## Finding a wanted surface energy among films with (010) faces that contain tungsten

Among 10 films with (010) faces that contain tungsten, you look for a surface energy of 3.053 J/m², with a tolerance of 0.090 J/m². The calculations run one by one in the unnamed code with r2SCAN. Earlier calculations give the mean nearest-neighbour distance for every candidate. We collect these values in the following table.

<table>
<tr><th>candidate</th><th>crystal structure</th><th>film</th><th>mean nearest-neighbour distance (Å)</th></tr>
<tr><td>W3MoSi8(010)</td><td>Cmmm</td><td>11.8 Å</td><td>2.54</td></tr>
<tr><td>W3Mo(010)</td><td>Cmmm</td><td>9.0 Å</td><td>2.67</td></tr>
<tr><td>TaW(010)</td><td>P2/m</td><td>20.4 Å</td><td>2.73</td></tr>
<tr><td>WMo(010)</td><td>Imma</td><td>8.9 Å</td><td>2.67</td></tr>
<tr><td>W2C(010)</td><td>Pbcn</td><td>9.1 Å</td><td>2.08</td></tr>
<tr><td>Nb2WCN2(010)</td><td>Amm2</td><td>8.8 Å</td><td>2.14</td></tr>
<tr><td>W2MoSi5Ge(010)</td><td>Cm</td><td>9.1 Å</td><td>2.53</td></tr>
<tr><td>TiWO4(010)</td><td>Cmmm</td><td>10.3 Å</td><td>1.93</td></tr>
<tr><td>NiWO4(010)</td><td>P2/c</td><td>11.2 Å</td><td>1.84</td></tr>
<tr><td>W3Mo2(010)</td><td>Fmmm</td><td>8.9 Å</td><td>2.67</td></tr>
</table>

Past results for films with (010) faces that contain tungsten guide the search. In these crystals a larger mean nearest-neighbour distance mostly means a higher surface energy.

1. First you compute W3MoSi8(010) and get 2.626 J/m².
2. The result lies below the target. You move to a larger mean nearest-neighbour distance and pick TaW(010) (2.73 Å), which yields 3.017 J/m².

That matches the target of 3.053 J/m², and the search ends after two runs.